**Crystals of space group P-6: search for a crystal with the required mean nearest-neighbour distance**

The objective was a mean nearest-neighbour distance of 2.06 Å, within 0.03 Å, from one of 11 crystals of space group P-6. Candidates were calculated one after another in Quantum ESPRESSO 7.5 with PBE.

The mean atomic mass was known for each candidate in advance:

\begin{tabular}{lr}
\hline
candidate & mean atomic mass (u) \\
\hline
TaNbN2 & 75.5 \\
Ta5NbC6 & 89.1 \\
HgW6SiSe6 & 129.0 \\
ScIr6AsP3 & 124.2 \\
Al2Ru3W3Si & 104.1 \\
Zr3Si3N8 & 33.6 \\
TiMoN2 & 43.0 \\
Sr6AlGaN6 & 50.5 \\
CdW6SiSe6 & 122.7 \\
V3Ga3N8 & 33.9 \\
ZrPd4Si & 90.8 \\
\hline
\end{tabular}

The candidates were ordered using a trend found in earlier results for crystals of space group P-6: those with a higher mean atomic mass mostly had a larger mean nearest-neighbour distance.

The initial candidate, V3Ga3N8, yielded a mean nearest-neighbour distance of 1.80 Å. To bring the value up, a higher mean atomic mass was needed. Sr6AlGaN6, at 50.5 u, was calculated and returned 2.18 Å. A straight-line estimate through the two latest results pointed to a mean atomic mass near 45.3 u. Among the candidates left, TiMoN2 (43.0 u) was closest. Its result was 2.01 Å. The search was closed after three runs with no crystal found. The guiding rule and the results placed the required mean atomic mass between 43.0 u and 50.5 u. No remaining candidate had a mean atomic mass in that interval. The nearest value recorded was 2.01 Å, for TiMoN2.